## Determination of the biaxial strain in the (10-10) plane at which ScGaInN3 (P3m1) attains a given minimum direct gap

The question to be answered is at which biaxial strain in the (10-10) plane the minimum direct gap of ScGaInN3 (P3m1) reaches 1.625 eV, within 0.008 eV. It is answered by calculations with PBE in CP2K 2026.2. Calculations can be carried out at the following settings only: -2.4, -1.6, -0.8 and 0 %.

The first run, at 0 %, gives 1.463 eV. The first run was made at the extreme setting, and the value obtained is too low. Only settings on one side remain, so -0.8 % is taken next. It gives 1.524 eV.

A straight line through the last two runs reaches the target at about -2.12 %. The nearest available setting is -2.4 %, which gives 1.626 eV. The target of 1.625 eV is thus met within the tolerance, and the search is complete after three runs.